Which of 11 point defects in crystals that contain oxygen has a change in volume per atom of 4.46 %, within 0.20 %? The change in volume per atom is calculated with HISS in the unnamed code, one candidate at a time.

Known values of the distance to the site's neighbours, from earlier calculations, for each candidate:

| candidate | crystal structure | defect | mean distance to neighbours (Å) |
|---|---|---|---|
| TiZnO3 | R-3 | 12.5% Cd | 2.25 |
| YCuO2 | R-3m | La-doped, cell of 28 atoms | 2.41 |
| Sr2TiO4 | I4/mmm | 2.78% Se | 2.52 |
| InGaZnO4 | R3m | Ag-doped, cell of 28 atoms | 2.17 |
| SrTa2O6 | P4/mmm | Nb-doped, cell of 36 atoms | 1.97 |
| Ga2O3 | C2/m | 12.5% Ni | 1.96 |
| YTaO4 | P2/c | Sr-doped, cell of 24 atoms | 2.53 |
| Ti2O3 | R-3c | 16.7% F | 2.27 |
| MgAl2O4 | Cmcm | As-doped, cell of 70 atoms | 2.08 |
| LaNbO4 | I4_1/a | Ta-doped, cell of 48 atoms | 1.86 |
| CaTiGeO5 | C2/c | Cl-doped, cell of 32 atoms | 2.16 |

The choice is guided by earlier results for point defects in crystals that contain oxygen: where the distance to the site's neighbours is larger, the change in volume per atom is mostly larger too.

For TiZnO3 with 12.5% Cd, the first candidate, the change in volume per atom is 1.81 %. Since the result falls short of the target, Sr-doped YTaO4 follows, with a larger distance to the site's neighbours of 2.53 Å, and yields 4.40 %. This is the crystal that was looked for. It meets 4.46 %, and the search needed two runs.